Target density for SrCaSn2O6 (P4/mmm): search over pressure

The question for SrCaSn2O6 (P4/mmm) is which pressure gives a density of 5.845 g/cm³ within 0.010 g/cm³. Runs with PBEsol in VASP settle it. Only the settings 0, 1.5, 3 and 6 GPa can be computed, and the search is restricted to them.

A first run at 0 GPa yields 5.791 g/cm³.

The value so far is too low. Since pressure raises the density, the next run moves to 1.5 GPa. It gives 5.845 g/cm³.

That meets the target of 5.845 g/cm³ within the tolerance. The search ends after two runs.